Which biaxial strain in the (001) plane brings the in-plane stress of Mg2Cd2Te2SeS (Pmm2) to -0.34 GPa? We accept results within 0.05 GPa. Each run is done with VASP at the r2SCAN level. Only the settings -1, -0.5, +0.5 and +1 % are available for runs.

Starting point: -0.5 %. This gives -0.22 GPa. So far the result is too high. From physics, more stretching needs more tensile stress. The next setting is chosen on the side this points to. -1 % gives -0.45 GPa. The target of -0.34 GPa lies between the results for -1 % and -0.5 %. These two settings are neighbours. Neither result falls within the tolerance. The nearest is -1 %, at -0.45 GPa. A linear estimate puts the matching setting at about -0.76 %.